**Screening crystals of space group P-43m by refractive index**

The search asks which of 13 crystals of space group P-43m has a refractive index of 2.37, within 0.04. The refractive index is calculated with PBEsol in VASP 6.6.1, one candidate at a time.

Values of the minimum direct gap for all candidates, taken from earlier calculations, appear in the following table.

| candidate | minimum direct gap (eV) |
|---|---|
| MgZn3S4 | 2.3 |
| Mg3ZnTe4 | 1.8 |
| Mg3ZnS4 | 2.9 |
| Cs4SeS4 | 1.6 |
| CuBC4N4 | 3.4 |
| SiGe3C4 | 1.7 |
| TaCu3Te4 | 1.6 |
| NbCu3S4 | 2.1 |
| Al3InAs4 | 1.3 |
| Hf3SnO8 | 4.0 |
| Mg3ZnSe4 | 2.1 |
| Zn3CdS4 | 1.7 |
| Na3CaBiSe4 | 2.0 |

The choice of candidates followed a trend seen in earlier results for crystals of space group P-43m, where a larger minimum direct gap mostly comes with a lower refractive index.

Calculating Mg3ZnSe4 first yields a refractive index of 2.30. The value falls short, so Na3CaBiSe4 is calculated next, as its minimum direct gap of 2.0 eV is smaller. This gives 2.36. This crystal is the one that was looked for, and the search stopped here.